**Screening crystals that contain lead for a specified minimum direct gap**

Among 12 crystals that contain lead, a minimum direct gap of 0.711 eV (tolerance 0.060 eV) is sought. Each candidate is calculated in turn with LDA using GPAW 26.7.0. The crystal structures had been relaxed beforehand with rev-vdW-DF2.

For all candidates, the mean atomic mass is known beforehand:

```json
[
  {"candidate": "SnPb3S4", "structure": "P4mm", "mean atomic mass (u)": 109},
  {"candidate": "GeSnPb2S4", "structure": "Pm", "mean atomic mass (u)": 92},
  {"candidate": "PbSnS2", "structure": "Pmn2_1", "mean atomic mass (u)": 98},
  {"candidate": "SnPbO2", "structure": "P4mm", "mean atomic mass (u)": 89},
  {"candidate": "SnPbBr4", "structure": "P2/m", "mean atomic mass (u)": 108},
  {"candidate": "CdPbO2", "structure": "C2/m", "mean atomic mass (u)": 88},
  {"candidate": "HfPbO3", "structure": "P4mm", "mean atomic mass (u)": 87},
  {"candidate": "Pb4TeSe2S", "structure": "Pm", "mean atomic mass (u)": 143},
  {"candidate": "Ge3Pb5O8", "structure": "Cm", "mean atomic mass (u)": 86},
  {"candidate": "HgPbSeS", "structure": "P3m1", "mean atomic mass (u)": 130},
  {"candidate": "SnPb7Se6S2", "structure": "Pm", "mean atomic mass (u)": 132},
  {"candidate": "GePbO2", "structure": "P4/nmm", "mean atomic mass (u)": 78}
]
```

Trend from earlier results, limited to crystals that contain lead: higher mean atomic mass, mostly smaller minimum direct gap. Candidates are picked accordingly.

For GeSnPb2S4, the first candidate, the minimum direct gap comes out as 1.023 eV. Since the value is above the target, a candidate with a higher mean atomic mass follows: PbSnS2, at 98 u. Result: 0.957 eV. Too high. The next choice is SnPbBr4, whose mean atomic mass is higher at 108 u. It yields 1.939 eV. The result for SnPbBr4 lies further from the target, although the mean atomic mass suggested otherwise. The search continues with this in mind. To bring the value down, Pb4TeSe2S is taken next, with a higher mean atomic mass of 143 u. It gives 0.359 eV. A linear estimate from the last two results gives a mean atomic mass of about 135 u. The closest remaining candidate is SnPb7Se6S2 (132 u), which yields 0.155 eV. With SnPb7Se6S2, the result went the wrong way, so the mean atomic mass is not all that counts. The search goes on from here. To bring the value up, SnPb3S4 is taken next, with a lower mean atomic mass of 109 u. It gives 0.725 eV. This is the crystal sought, and the search ends.